### Tuning the volume per atom of CsKAgBiBr6 (F-43m) through the share of Br replaced by I

To find the share of Br replaced by I for which the volume per atom of CsKAgBiBr6 (F-43m) equals 42.300 Å³ within 0.400 Å³, we run a series of PET-OMAD-S calculations in UPET. The choice is restricted to the settings 0, 33.3, 66.7, 83.3 and 100 %, since runs are possible at these values only.

A first calculation at 66.7 % yields 39.546 Å³.

This is too low, and a single run does not show which way to go, so a second run follows at 100 %. It gives 42.188 Å³. That is within the tolerance, so the search stops here.